# SiC (R3m): strain along [1-100] under uniaxial stress required for a target volume per atom

For SiC (R3m), the aim is a volume per atom of 10.26 Å³, within 0.01 Å³, by adjusting the strain along [1-100] under uniaxial stress. Each run is calculated with PBEsol in VASP 6.6.1. Calculations are available only at -3, -2, -1 and 0 %.

The initial run at 0 % yields 10.35 Å³. The value so far is too high. Since stretching a crystal usually gives it more volume, the next setting is −1 %, which gives 10.28 Å³.

Since the last step fell short in the right direction, the next run goes on to −2 % and gives 10.21 Å³. The target of 10.26 Å³ lies between the results for the neighbouring settings −2 % and −1 %, yet neither comes within the tolerance. The closer is −1 %, with 10.28 Å³, and a straight line between the two results reaches the target at about −1.3 %.